The goal is a minimum direct gap of 2.234 eV, within 0.009 eV, for LaH2F (P6/mmm). The setting to adjust is the strain along [11-20] under uniaxial stress, and each run uses WC in SIESTA 5.4.2. The settings that can be run are -3, -2, -1 and 0 %, and nothing in between.

The search begins at -3 %, which gives 2.111 eV. Since the starting setting was an extreme one and its result came out too low, the search can only move in one direction. Trying -2 % gives 2.175 eV.

Drawing a straight line through the last two results gives an estimate of about -1.1 %. We run at -1 %, the nearest available setting, and get 2.232 eV. With this, the result is within the tolerance and we stop after three runs.